This protocol describes a search for the biaxial strain in the (110) plane at which the maximum zone-centre phonon frequency without LO shift of SiC (zinc blende) equals 838 cm⁻¹ within 2 cm⁻¹. All runs use PBEsol in Quantum ESPRESSO. In this protocol, the allowed settings are fixed to -2.25, -1.5, -0.75 and 0 %. Intermediate settings cannot be run.

We begin with −1.5 %, which yields 822 cm⁻¹.

This is too low, and one point alone does not tell us which way to move. The second run, at −0.75 %, gives 806 cm⁻¹.

The last two runs, joined by a straight line, point to roughly −2.25 %. At −2.25 %, the nearest setting available, the result is 839 cm⁻¹.

Since this value is within the tolerance, we stop here, after three runs.